Calculations with MACE-MPA-0 in MACE, one candidate at a time, should find which of 9 crystals of three elements has a maximum zone-centre phonon frequency without LO shift of 193.28 cm⁻¹ within 20.00 cm⁻¹. The table below lists the volume per atom of every candidate, taken from earlier calculations.

| candidate | structure | volume per atom (Å³) |
|---|---|---|
| ZrCo6Si6 | P6/mmm | 12.1 |
| Ca2MgO3 | P-3m1 | 12.6 |
| Fe2Ni3Au3 | P-4m2 | 14.0 |
| Mg3Cu2O5 | Immm | 9.7 |
| Ca6InAg | P-6m2 | 32.6 |
| MgAl2N2 | R-3m | 11.2 |
| HfSi5N8 | I-4 | 10.7 |
| BaTiSe3 | P4mm | 26.6 |
| HfSiC2 | R3m | 13.5 |

Earlier results for crystals of three elements guide the search. In these crystals, the maximum zone-centre phonon frequency without LO shift is mostly lower when the volume per atom is larger. We begin with Fe2Ni3Au3 and obtain 214.35 cm⁻¹. This is too high, so the next candidate has a larger volume per atom: BaTiSe3, with 26.6 Å³. It gives 282.72 cm⁻¹. Against the rule of thumb, BaTiSe3 takes us further from the target. The volume per atom does not decide the outcome alone. Since the value is too high, we choose Ca6InAg, with a larger volume per atom of 32.6 Å³. The calculation gives 196.94 cm⁻¹. With this result, the search has found the crystal it needs.